The task is to find the strain along [0001] under uniaxial stress that brings the mean nearest-neighbour distance of MoN (NiAs type) to 2.134 Å within 0.001 Å. To this end, calculations were performed with LDA in VASP 6.6.1. The runs are restricted to -4.5, -3, -1.5 and 0 %, and no other settings are available.

The initial run was made at 0 % and produced 2.149 Å.

Because stretching a crystal usually moves its atoms apart, a value that is too high indicates which side of the range to pursue. The run at -1.5 % was chosen on that basis and yields 2.141 Å.

A straight line through the last two runs reaches the target at about -2.8 %. The nearest available setting is -3 %, which gave 2.134 Å.

The search is therefore complete, having required three runs in total.